## Which of the crystals that contain lead has the formation energy I am after

I am searching 12 crystals that contain lead for a formation energy of −2.51 eV/atom, within 0.09 eV/atom, calculating one candidate at a time with PBEsol in ABINIT. I collected the mean nearest-neighbour distance of the candidates from earlier calculations:

| candidate | structure | mean nearest-neighbour distance (Å) |
|---|---|---|
| TiPbSO2 | P4mm | 2.13 |
| CaPb2Bi2 | P-3m1 | 3.25 |
| BaTiPbO4 | I4mm | 2.15 |
| HfTiPb2O6 | Imm2 | 2.04 |
| LaAgPb2 | P4/nmm | 3.13 |
| TiSnPb2O6 | I4mm | 2.08 |
| MgPbSeS | Pmm2 | 2.59 |
| BeSn2PbAs4 | I-4 | 2.44 |
| PbSO3 | P2_1/m | 1.75 |
| TlPbI2Br | P2_1/m | 3.13 |
| Pb2SO | Pmma | 2.68 |
| HfSnPb2O6 | R3m | 2.12 |

Among crystals that contain lead, a larger mean nearest-neighbour distance has mostly gone with a higher formation energy in earlier results, so I let that guide the choice. For LaAgPb2, the first candidate, the result is −0.39 eV/atom. To bring the value down I chose HfTiPb2O6, whose mean nearest-neighbour distance of 2.04 Å is smaller. Its result is −2.49 eV/atom. That matches −2.51 eV/atom within tolerance, so I have my crystal.